# Pressure needed for a chosen volume per atom in Si2N2O (Cmc2_1)

At which pressure does the volume per atom of Si2N2O (Cmc2_1) reach 10.81 Å³, within 0.08 Å³? We answer this with PBE+D3 calculations in CP2K. Calculations exist for 0, 5, 10 and 15 GPa and for no other settings.

At 0 GPa, the first run gives 11.96 Å³. Because pressure lowers the volume per atom, a result that is too high calls for a move toward 5 GPa. That run gives 11.39 Å³. A straight line through the last two runs reaches the target near 10.1 GPa. The closest available setting is 10 GPa, which gives 10.81 Å³. The result meets the tolerance. We stop here.